# Setting the density of Cd2SiSnO6 (R3) by means of the biaxial strain in the (10-10) plane

At what biaxial strain in the (10-10) plane does the density of Cd2SiSnO6 (R3) come to 6.677 g/cm³, within 0.010 g/cm³? Calculations with PET-OMat-S in UPET 0.3.1 provide the answer. Only a fixed set of settings could be run, namely -3.6, -2.4, -1.2 and 0 %.

At -2.4 %, the first calculation yielded 6.585 g/cm³. The last result was too low, and because stretching a crystal usually lowers its density, the following run used -3.6 %. It returned 6.680 g/cm³. The result meets the target of 6.677 g/cm³ within the tolerance, which ended the search after two runs.